Selection among films with (111) faces by surface energy

Which of 10 films with (111) faces has a surface energy of 1.47 J/m² within 0.05 J/m²? Candidates are calculated one at a time with PET-OMat-S in UPET.

For each candidate, mean nearest-neighbour distance is already available from earlier calculations:

| candidate | crystal structure | film | mean nearest-neighbour distance (Å) |
|---|---|---|---|
| Cu3Pt(111) | Cu3Au type | 10.6 Å | 2.6030 |
| ScPd3(111) | Cu3Au type | 9.1 Å | 2.7495 |
| Ag(111) | fcc | 12.0 Å | 2.9261 |
| GaFe3(111) | Cu3Au type | 8.3 Å | 2.5260 |
| ZnPt3(111) | Cu3Au type | 4.5 Å | 2.7209 |
| HfRh3(111) | Cu3Au type | 11.2 Å | 2.7314 |
| Ni3Cu(111) | Cu3Au type | 4.0 Å | 2.4231 |
| PdSb2(111) | Pa-3 | 11.2 Å | 2.7149 |
| MgIn3(111) | Cu3Au type | 5.4 Å | 3.2455 |
| MnPt3(111) | Cu3Au type | 8.9 Å | 2.7342 |

Within films with (111) faces, earlier results link a larger mean nearest-neighbour distance to a lower surface energy in most cases. The selection relies on this.

First run: PdSb2(111), giving 0.72 J/m². To raise the value, a crystal with a smaller mean nearest-neighbour distance is taken: Ni3Cu(111), at 2.4231 Å. Its result is 1.89 J/m². A straight line through the last two results places the target at a mean nearest-neighbour distance of about 2.5278 Å. Of the remaining candidates, GaFe3(111) is nearest, at 2.5260 Å, and gives 1.82 J/m². The last value is too high. Moving to a larger mean nearest-neighbour distance, the next candidate is Cu3Pt(111), with 2.6030 Å. It gives 1.47 J/m². This crystal meets the target of 1.47 J/m² within tolerance. The search ends after four runs.